## Searching crystals that contain titanium for a target formation energy

We look among 9 crystals that contain titanium for a formation energy of −0.43 eV/atom within 0.10 eV/atom, calculating one candidate after another with LDA in GPAW.

Known volumes per atom of the candidates, from earlier calculations:

```
candidate   structure  volume per atom (Å³)
Zr2TiWSi4          Pm                 15.35
TiAl5            R-3c                 15.60
BaSrTi2O6      P4/mmm                 11.90
HfTiSi3Ge          C2                 14.95
TiTaGe2          Amm2                 15.73
ZrTiSi2        Pmc2_1                 15.66
Hf3TiO8          Pmm2                 11.67
BaSrTiSnO6      F-43m                 12.57
TiTaRh6         Fm-3m                 13.73
```

Among crystals that contain titanium, a larger volume per atom has mostly gone with a higher formation energy in earlier results, and the choice follows this.

The first candidate is Zr2TiWSi4, with a formation energy of −0.69 eV/atom. Below the target, so a larger volume per atom is needed: ZrTiSi2, at 15.66 Å³, gives −0.90 eV/atom. ZrTiSi2 moves away from the target, so volume per atom is not the only factor. Continuing. Since the value is too low, TiTaGe2 is chosen next for its larger volume per atom of 15.73 Å³. It yields −0.37 eV/atom. So this crystal is the one sought.